Tuning the thickness of a hydrogen-capped film with (10-10) faces to reach a chosen band gap in SiC (wurtzite)

Here is the question. At which thickness of a hydrogen-capped film with (10-10) faces does the band gap of SiC (wurtzite) reach 2.57 eV, within 0.02 eV? We answer it with PBEsol calculations in VASP 6.6.1. There are runs at 8, 10.7, 13.3 and 16 Å. Those are the only settings we can use.

The first run is at 16 Å. It gives 2.36 eV. At the extreme setting used first, the computed value is too low. The remaining settings lie on a single side, and 13.3 Å is taken next. It gives 2.44 eV. Right direction, too small a step. We push on to 10.7 Å. The result is 2.57 eV. That result falls inside the tolerance. The search ends here, with three runs in total.

Below is the full list of runs. Each row is one run, in the order it was made.

| thickness (Å) | band gap (eV) |
|---|---|
| 16 | 2.36 |
| 13.3 | 2.44 |
| 10.7 | 2.57 |